Using G0W0@PBE in VASP 6.6.1, I searched for the share of S replaced by Se at which MgHgS2 (P-4m2) has a band gap of 1.24 eV, with a tolerance of 0.03 eV. All structures had first been relaxed with PBEsol, and these relaxed structures were then used for the calculations. The calculations were limited to the settings 0, 25, 75 and 100 %. Any answer therefore refers to one of these values rather than to a point in between.

The search began with a run at 25 %, giving 1.68 eV. The result is too high, and a second point is needed to know which way to go. At 0 % the value is 1.91 eV. A linear estimate based on the last two runs gives about 73 %. The nearest available setting is 75 %, and there the result is 1.36 eV. A linear estimate from the last two runs puts the target at roughly 91 %, so the next run was at 100 %, the closest setting available. It gives 1.25 eV. Since this is within the tolerance, the search stopped at this point, having taken four runs.